**Searching crystals that contain indium for a chosen effective electron mass**

This search goes through 11 crystals that contain indium, calculating one effective electron mass at a time with mBJ in VASP, until one comes within 0.030 mₑ of 0.192 mₑ. The structures used here come from an earlier relaxation with r2SCAN, not with the method of the present calculations.

The table below collects the band gap of the candidates, taken from earlier calculations.

```
candidate	structure	band gap (eV)
Li2AlInTe4	I-4	2.360
InAu2BiO4	P-3m1	1.336
Sc3InO6	Cm	5.013
NbInO4	Cmmm	3.094
YScIn2N4	P2/m	2.706
AlIn3N4	Pm	1.380
ScAl3In4N8	Pm	1.975
YSc2InN4	P4/mmm	1.342
AlIn3As2P2	Cmm2	1.501
Y2ScIn5N8	Pm	1.833
InAs	zinc blende	0.550
```

We can narrow the search with a trend seen in earlier results for crystals that contain indium: those with a larger band gap mostly also have a larger effective electron mass.

The search starts with Li2AlInTe4, which gives 0.619 mₑ.

The value lies above the target. We therefore choose a crystal with a smaller band gap, namely AlIn3As2P2 (1.501 eV), which gives 0.120 mₑ.

Drawing a straight line through the previous two points, the target should be near a band gap of 1.625 eV. The nearest remaining candidate is Y2ScIn5N8, at 1.833 eV, which gives 0.195 mₑ.

The search ends here, as this crystal matches what we were looking for.